Which of 10 crystals of the Cu3Au type that contain zinc has a density of states near the Fermi level of 0.735 states/eV per atom, within 0.020 states/eV per atom? Density of states near the Fermi level is calculated for one candidate at a time with r2SCAN+rVV10 in VASP 6.6.1.

For each candidate, the volume per atom from earlier calculations is listed below.

```
candidate	volume per atom (Å³)
TaZn3	14.58
ZnNi3	10.95
TiZn3	14.47
ZnGa3	16.54
ZnAu3	16.53
NbZn3	14.70
Zn3Sb	18.04
ZrZn3	16.26
ZnPt3	14.70
HfZn3	15.76
```

The choice of the next candidate follows a trend seen in earlier results for crystals of the Cu3Au type that contain zinc: a larger volume per atom mostly comes with a lower density of states near the Fermi level.

The search starts with Zn3Sb, which gives 0.306 states/eV per atom. The value is too low. TiZn3, whose volume per atom is smaller at 14.47 Å³, is calculated next and gives 0.739 states/eV per atom. This crystal fits the search, which ends after two runs.